# Screening crystals of space group C2/m that contain iodine by formation energy

Calculations with rev-vdW-DF2 in VASP 6.6.1 are run on 11 crystals of space group C2/m that contain iodine, one after the other, until one has a formation energy of −0.83 eV/atom within 0.02 eV/atom.

Earlier calculations give the volume per atom for each candidate. These values are listed below.

\begin{tabular}{lr}
\hline
candidate & volume per atom (Å³) \\
\hline
CoNiI4 & 27.68 \\
LiFeI4 & 30.85 \\
NiPbI4 & 35.15 \\
SiSeI2 & 31.35 \\
MnI2 & 32.66 \\
CuI2 & 30.84 \\
FeNiI4 & 29.80 \\
CdSnI4 & 38.43 \\
BiI & 40.20 \\
CdSnI2Br2 & 35.41 \\
InCuI4 & 33.45 \\
\hline
\end{tabular}

Earlier results for crystals of space group C2/m that contain iodine show that those with a larger volume per atom mostly have a lower formation energy. This guides the choice.

1. The search begins with CoNiI4. The calculated formation energy is −0.37 eV/atom.
2. The value is above the target, so we pick a larger volume per atom. NiPbI4 has 35.15 Å³ and gives −0.61 eV/atom.
3. To bring the value down, a crystal with a larger volume per atom is chosen. This is CdSnI4 (38.43 Å³), which gives −0.84 eV/atom.

This crystal matches the target. No further candidates are needed.